# The maximum zone-centre phonon frequency without LO shift of Mg2ZnPd (P4/mmm) as a function of strain along [001] under uniaxial stress

The question addressed here is at which strain along [001] under uniaxial stress the maximum zone-centre phonon frequency without LO shift of Mg2ZnPd (P4/mmm) equals 300.0 cm⁻¹ to within 0.4 cm⁻¹. Calculations with PBEsol in GPAW 26.7.0 are used to answer it. The available runs are restricted to the settings -0.5, 0, +0.5 and +1 %.

Starting at 0 %, the calculation returns 297.0 cm⁻¹. This is below the target, and a single run does not show in which direction to move. A second run is therefore made at +1 %. It gives 291.6 cm⁻¹.

A linear estimate from the last two runs places the target near −0.56 %. The closest setting available, −0.5 %, yields 299.8 cm⁻¹. The result agrees with the target of 300.0 cm⁻¹ within the tolerance, so no further run is needed.